Density of ZnSe (wurtzite) as a function of share of Zn replaced by Hg

At which share of Zn replaced by Hg does the density of ZnSe (wurtzite) reach 6.5 g/cm³, within 0.1 g/cm³? Calculations with PET-OMat-S+D3(BJ) in UPET 0.3.1 answer this. The available settings are 0, 25, 50, 75 and 100 %, and no others.

First run: 100 %. Result: 7.9 g/cm³.

The first run sat at an end of the range. Its value was too high. So only the settings on one side are left. We try 75 % next and get 7.4 g/cm³.

Draw a straight line through the last two results. It meets the target near 30 %. So the next run is at 25 %, which gives 6.1 g/cm³.

The last two runs give a straight line. It reaches the target at about 40 %. We run at 50 %, the nearest setting, and get 6.8 g/cm³.

The search ends without a match. 6.5 g/cm³ falls between the results of the neighbouring settings 25 % and 50 %, but neither is within the tolerance. The closest is 50 %, at 6.8 g/cm³. Interpolating in a straight line gives about 39 %.